The target is a volume per atom of 31.55 Å³ for CsGeCl3 (R3m), with a tolerance of 0.20 Å³. The setting varied is the share of Cl replaced by Br. Each run uses r2SCAN in GPAW. Runs were possible only at the settings 0, 33.3, 66.7 and 100 %.

The first run, at 66.7 %, gives 34.81 Å³.

This is too high. One run does not show which direction to go, so a second run is made at 100 %. It gives 36.32 Å³.

The direction of the last step was wrong. A run at 33.3 %, on the other side, yields 33.26 Å³.

The target has not yet been reached in this direction. We go on to 0 %. The result is 31.65 Å³.

This is close enough to the target value of 31.55 Å³. The search therefore ends.

For reference, every run from this screening is given below. The rows follow the order of execution.

| share replaced (%) | volume per atom (Å³) |
|---|---|
| 66.7 | 34.81 |
| 100 | 36.32 |
| 33.3 | 33.26 |
| 0 | 31.65 |